Finding the biaxial strain in the (0001) plane that gives LaAl2BiO6 (R32) a wanted density

Question: what biaxial strain in the (0001) plane gives LaAl2BiO6 (R32) a density of 7.752 g/cm³, within 0.020 g/cm³? Runs at several settings with r2SCAN in VASP 6.6.1 answer it. The calculations are limited to -1, 0, +1 and +2 %, and no other settings are possible.

We start at +1 % and obtain 7.523 g/cm³. So far the result is too low. From physics we know that stretching a crystal usually lowers its density. Following that, the next run is at −1 %, which gives 7.755 g/cm³. This is within the tolerance, so the search stops here. If the runs are interpolated, the value 7.752 g/cm³ is reached at roughly −0.97 %.